**Step by step: screening crystals that contain selenium for their mean nearest-neighbour distance**

Using Stillinger-Weber in LAMMPS, we calculate the mean nearest-neighbour distance of one candidate at a time, looking among 12 crystals that contain selenium for one that gives 2.5371 Å within 0.0040 Å.

The table below gives the mean atomic mass of each candidate, which we know beforehand.

| candidate | mean atomic mass (u) |
|---|---|
| CdHg5Te2Se2S2 (C2) | 132.7 |
| ZnCd3Se4 (P-43m) | 89.8 |
| CdHg3Se2S2 (P3m1) | 117.0 |
| Cd2SeS (Pmn2_1) | 84.0 |
| Cd4SeS3 (P3m1) | 78.1 |
| Zn2Hg2TeSe2S (R3m) | 106.2 |
| Cd4TeSe3 (Pmm2) | 101.8 |
| Zn3Te2Se (Imm2) | 88.4 |
| Cd6TeSe4S (P3m1) | 95.8 |
| ZnCdTeSe (I-4m2) | 96.1 |
| Zn3Cd2Se5 (R3m) | 81.6 |
| ZnCd2Se3 (P3m1) | 87.9 |

For crystals that contain selenium, earlier results suggest that a higher mean atomic mass usually goes with a larger mean nearest-neighbour distance. This helps us decide which candidate to try.

Starting with ZnCdTeSe, we get a mean nearest-neighbour distance of 2.5776 Å. Too high. The next candidate should have a lower mean atomic mass, so we take Zn3Cd2Se5, at 81.6 u, and get 2.4825 Å. If the mean atomic mass and the result were linked by a straight line, the target would sit at about 89.9 u. We choose ZnCd3Se4, whose mean atomic mass of 89.8 u is closest, and get 2.5372 Å. This lies within the tolerance, so the search ends with this crystal.